Screening films with (10-10) faces by surface energy

Which of 13 films with (10-10) faces has a surface energy of 0.6 J/m², within 0.1 J/m²? We calculate the surface energy candidate by candidate with PET-OMat-S in UPET. Earlier calculations give the mean nearest-neighbour distance for every candidate, as the following table shows.

\begin{tabular}{lrrr}
\hline
candidate & crystal structure & film & mean nearest-neighbour distance (Å) \\
\hline
Zn5Au(10-10) & P-62m & 12.4 Å & 2.6626 \\
CrGeTe2(10-10) & P-3m1 & 14.4 Å & 2.8204 \\
Zr2BC(10-10) & R-3m & 5.8 Å & 2.2242 \\
TaMn2(10-10) & P6\_3/mmc & 8.2 Å & 2.4598 \\
AlCu(10-10) & R-3m & 5.6 Å & 2.5001 \\
ZrTaN2(10-10) & P-3m1 & 7.8 Å & 2.1723 \\
AlIr2Si2(10-10) & P-3m1 & 7.1 Å & 2.3931 \\
PdPt2Sn6(10-10) & P-3m1 & 7.9 Å & 2.7494 \\
CoAuAs2(10-10) & P-3m1 & 10.0 Å & 2.4208 \\
MgTe(10-10) & NiAs type & 11.0 Å & 2.9405 \\
Mo2N(10-10) & P6\_3/mmc & 7.5 Å & 2.1251 \\
Mn2P(10-10) & P-62m & 10.4 Å & 2.3151 \\
TiTaN2(10-10) & P-3m1 & 7.6 Å & 2.1112 \\
\hline
\end{tabular}

Among films with (10-10) faces, a larger mean nearest-neighbour distance has mostly gone together with a lower surface energy in earlier results, and the search makes use of this.

For Mo2N(10-10), the first candidate, we obtain a surface energy of 2.4 J/m². This is too high, so we take a crystal with a larger mean nearest-neighbour distance next: Zn5Au(10-10), whose mean nearest-neighbour distance is 2.6626 Å. It gives 0.8 J/m². Drawing a straight line through the last two results, we expect the target at a mean nearest-neighbour distance of about 2.7298 Å. The nearest candidate left is PdPt2Sn6(10-10) (2.7494 Å), which yields 0.6 J/m². The result lies within the tolerance. We take this crystal as the answer and end the search.